At which pressure does the minimum direct gap of GaAs (wurtzite) come to 1.683 eV, within 0.010 eV? We run PBE0 calculations in PySCF to find out. A relaxation with PBE provides the crystal structures for these calculations. We restrict the search to 0, 0.5, 1 and 2 GPa, since the setup allows runs at these settings only.

Our first run uses 0 GPa and returns 1.435 eV.

Because the first run starts at the end of the available range and falls short of the target, the search continues only on the remaining side. Setting 1 GPa follows and yields 1.561 eV.

Drawing a straight line through the last two results, we expect the target at about 1.97 GPa. The closest setting we can use is 2 GPa, which gives 1.680 eV.

This lies within the tolerance, and the search closes after three runs.